At which pressure does the density of V3Si (Pm-3n) reach 6.132 g/cm³, within 0.020 g/cm³? To answer this, calculations with r2SCAN in GPAW 26.7.0 are run at several settings. The calculations, however, can only be carried out at 0, 4, 8 and 12 GPa, and at no other settings.

A first calculation at 0 GPa returns 5.795 g/cm³.

The result up to this point is too low. It is known that pressure raises the density, so the setting has to be shifted accordingly, and with 8 GPa the calculation gives 6.016 g/cm³.

From the last two points, a straight line hits the target at about 12.2 GPa. Running at 12 GPa, as close as the settings allow, yields 6.118 g/cm³.

Since this is within the tolerance, no further runs are needed, and the search ends after three runs.